### Searching crystals that contain magnesium for a target effective electron mass

We are looking among 14 crystals that contain magnesium for one with an effective electron mass of 0.50 mₑ, give or take 0.02 mₑ. Candidates are calculated one by one with PBEsol in the unnamed code. The band gap for each candidate is already known from earlier calculations:

| candidate | band gap (eV) |
|---|---|
| Mg2Zn5Te6S (R3m) | 0.7 |
| Mg3Zn2S5 (I4/mmm) | 0.6 |
| Mg2GeSnO6 (C2/m) | 2.3 |
| MgHfAl2O6 (P-3m1) | 2.3 |
| Mg2ZrO4 (I-42d) | 3.6 |
| Mg2ZnCd2S5 (Imm2) | 1.9 |
| MgTe3 (P-42_1m) | 0.4 |
| MgSiO3 (Ibam) | 4.3 |
| MgZnAl2Ga2O8 (Imm2) | 3.5 |
| MgZn4Se4S (R3m) | 1.4 |
| Mg3ZnO4 (Pm-3m) | 2.2 |
| Ca3Mg3N4 (C2) | 0.7 |
| Mg2InAgS4 (I-42m) | 1.6 |
| Mg5Cd2O7 (C2/m) | 1.6 |

Among crystals that contain magnesium, those with a larger band gap mostly have a larger effective electron mass as well, judging by earlier results. That shapes which candidate we try.

Starting with Mg5Cd2O7, we get an effective electron mass of 0.27 mₑ. Below target, so on to Mg2GeSnO6, where the band gap is larger (2.3 eV). It gives 0.26 mₑ. The result for Mg2GeSnO6 moved away from the target, against the rule of thumb, so band gap is clearly not the whole story. We carry on. We fell short, so the next pick has a larger band gap. That is MgZnAl2Ga2O8, with 3.5 eV, giving 0.30 mₑ. Too low. Next is MgSiO3, whose band gap is larger at 4.3 eV, and it gives 0.49 mₑ. That matches the target of 0.50 mₑ, and the search ends with this crystal.